Which of 12 crystals of four elements has a volume per atom of 10.3 Å³, within 0.5 Å³? The volume per atom was calculated for one candidate at a time with PBEsol in VASP.

Each candidate is listed below together with its known mean atomic mass.

```
candidate    structure  mean atomic mass (u)
Rb2HgMoF6        Fm-3m                 58.15
Li4Cr3NiO8        R-3m                 23.15
TiPtRuSi2        I-4m2                 80.04
Li2InSbSe4       I-4m2                 70.79
Ca2VFeO6        P4/mmm                 28.29
Zn2Cd4Te5Se       Pmm2                108.11
Y3Ta2Al3O14         C2                 42.43
LuNi2SiB2       I4/mmm                 57.01
ScIn6BN8         P-42m                 53.55
Si2SnPbC2         P3m1                 67.68
Zn2Cd4SeS5        P3m1                 68.31
SrCaMn2O6       P4/mmm                 33.36
```

Within crystals of four elements, the mean atomic mass and the volume per atom have mostly risen together in earlier results, those with a higher mean atomic mass having a larger volume per atom. The next candidate is chosen accordingly. The value obtained for Zn2Cd4SeS5, the starting candidate, is 23.4 Å³. To lower the result, a candidate with a lower mean atomic mass is needed. Li4Cr3NiO8, at 23.15 u, gives 8.5 Å³. Linear estimate from the last two results: a mean atomic mass of about 28.61 u. The closest remaining candidate is Ca2VFeO6, at 28.29 u. It gives 10.4 Å³. Since the value is within the tolerance, this crystal is identified as the one sought, and no further candidates need to be examined.